The question is this. Which of 12 crystals of two elements has a band gap of 4.23 eV, within 0.40 eV? The band gap is calculated for one candidate at a time, with evGW@r2SCAN in VASP. Each structure had first been relaxed with a different method, HSE06+D3.

The mean atomic mass requires no new calculation. The table shows it for every candidate.

<table>
<tr><th>candidate</th><th>mean atomic mass (u)</th></tr>
<tr><td>Se2C (Pbcn)</td><td>57</td></tr>
<tr><td>HgCl (I4/mmm)</td><td>118</td></tr>
<tr><td>WSe2 (P6_3/mmc)</td><td>114</td></tr>
<tr><td>CO2 (Pbcn)</td><td>15</td></tr>
<tr><td>CS2 (Pbcn)</td><td>25</td></tr>
<tr><td>HgF (I4/mmm)</td><td>110</td></tr>
<tr><td>HfSe2 (CdI2 type)</td><td>112</td></tr>
<tr><td>InSe (P6_3/mmc)</td><td>97</td></tr>
<tr><td>HgI (I4/mmm)</td><td>164</td></tr>
<tr><td>InSe (R3m)</td><td>97</td></tr>
<tr><td>HgBr (I4/mmm)</td><td>140</td></tr>
<tr><td>CO2 (Pnma)</td><td>15</td></tr>
</table>

The choice is guided by a trend. For crystals of two elements, those with a higher mean atomic mass mostly show a smaller band gap.

A first calculation, for CO2 (Pnma), gives a band gap of 11.87 eV. The value is too high. A higher mean atomic mass is called for, so HgCl comes next (118 u). The result is 4.98 eV. A linear estimate from the last two results points to a mean atomic mass near 129 u. The closest candidate left is HgBr, with 140 u. Its value is 4.14 eV. The result matches the target of 4.23 eV. This crystal is the one sought.